# Setting the volume per atom of TaS2 (CdI2 type) through the choice of pressure

At which pressure does the volume per atom of TaS2 (CdI2 type) reach 17.27 Å³, within 0.10 Å³? r2SCAN+rVV10 calculations in VASP answer this. Only 0, 2, 4 and 8 GPa are available as settings for the runs.

At 0 GPa, the first result is 19.48 Å³. So far the result is too high, and pressure lowers the volume per atom. The search therefore moves to 2 GPa and obtains 18.68 Å³. The linear estimate from the last two runs is about 5.5 GPa, so the next run is at 4 GPa, the closest available setting: 18.11 Å³. A linear estimate based on the last two runs gives about 6.9 GPa. The closest setting available is 8 GPa, with 17.26 Å³. The result is close enough to 17.27 Å³, and the search ends here.